Finding the pressure that gives AgCl (rock salt) the wanted change in volume per atom

At which pressure does the change in volume per atom of AgCl (rock salt) reach -11.29 %, within 0.40 %? I answer this question with revTPSS calculations in VASP 6.6.1. For this question, I am limited to 2, 4, 6 and 8 GPa.

I begin at 6 GPa, which gives -8.97 %. The value so far is too high, but I do not yet know which way to go. A second run at 8 GPa gives -11.09 %. This is within the tolerance, so the search ends here.